Calculations with PBEsol in FLEUR MaX-R8.1 are used to find the biaxial strain in the (010) plane at which HfO2 (Pnma) has a minimum direct gap of 3.253 eV, within 0.030 eV. The geometries used here were obtained from an earlier relaxation with PBE. Only the settings -2, -1, 0, +1 and +2 % are available for runs.

The first run, at 0 %, gives 3.349 eV. A second run at +1 % is needed, because the first value is too high and one run gives no direction. It yields 3.194 eV. 3.253 eV is bracketed by the results for 0 % and +1 %, two neighbouring settings, but neither result is within the tolerance, so no setting is found. The nearest result, 3.194 eV, was obtained for +1 %. Interpolation along a straight line between the two gives about +0.6 %.